**Finding the biaxial strain in the (001) plane that gives AlCuSe2 (Amm2) the wanted Fermi velocity**

We're searching for the biaxial strain in the (001) plane that gives AlCuSe2 (Amm2) a Fermi velocity of 8.21 ×10⁵ m/s, plus or minus 0.04 ×10⁵ m/s, by running rev-vdW-DF2 in VASP 6.6.1 at several settings. Runs exist for -1, 0, +1 and +2 %. Those are the only settings we can pick from.

We start at 0 % and get 8.46 ×10⁵ m/s.
That's too high, but one run doesn't tell us which way to go, so we try +2 % next. It gives 7.94 ×10⁵ m/s.
If we draw a straight line through the last two runs, it reaches the target at about +1.0 %. The nearest setting we can use is +1 %, and that gives 8.22 ×10⁵ m/s.
This is close enough to the target of 8.21 ×10⁵ m/s, and we can stop.

Here are all the runs described above, in the order they were made.

| strain (%) | mean Fermi velocity (×10⁵ m/s) |
|---|---|
| 0 | 8.46 |
| 2 | 7.94 |
| 1 | 8.22 |